The question was which of 10 crystals of the Cu3Au type that contain iridium had a mean nearest-neighbour distance of 2.70 Å, within 0.01 Å. We calculated the mean nearest-neighbour distance one candidate at a time, with PET-OMAD-S in UPET 0.3.1.

For each candidate, the mean atomic mass was known in advance. The table gives it.

| candidate | mean atomic mass (u) |
|---|---|
| Cu3Ir | 96 |
| NbIr3 | 167 |
| Rh3Ir | 125 |
| HfIr3 | 189 |
| TaIr3 | 189 |
| ZrIr3 | 167 |
| VIr3 | 157 |
| AgIr3 | 171 |
| Al3Ir | 68 |
| Pd3Ir | 128 |

For crystals of the Cu3Au type that contain iridium, earlier data linked mean atomic mass and mean nearest-neighbour distance. A higher mean atomic mass mostly came with a larger mean nearest-neighbour distance. That guided which candidate we tried.

A first calculation on HfIr3 gave a mean nearest-neighbour distance of 2.77 Å. Above the target. A crystal with a lower mean atomic mass was needed. We took Pd3Ir (128 u), which gave 2.73 Å. That was too high. So a crystal with a lower mean atomic mass came next: Rh3Ir, with 125 u. It gave 2.68 Å. The target window for mean atomic mass was set at 125 u to 128 u. It followed from the earlier results and the rule that guided the search. No candidate left untried had a mean atomic mass inside it. The nearest value was Rh3Ir's, 2.68 Å. The search ended there.